This part searches for a value of the biaxial strain in the (10-10) plane that brings the mean nearest-neighbour distance of Cr2O3 (R-3c) to 1.9832 Å. Results within 0.0020 Å count as a match. The method is MACE-MPA-0, and the program is MACE 0.3.16. Results can be computed for -2, -1, 0, +1 and +2 %, but not for any other setting.

At 0 %, the first run gives 2.0076 Å. So far the result is too high. Since stretching a crystal usually moves its atoms apart, the next setting should be −1 %. The run with −1 % gives 1.9944 Å. I drew a straight line through the last two results. It meets the target at about −1.8 %. The nearest setting is −2 %, which gives 1.9822 Å. This is within the tolerance. The search is complete.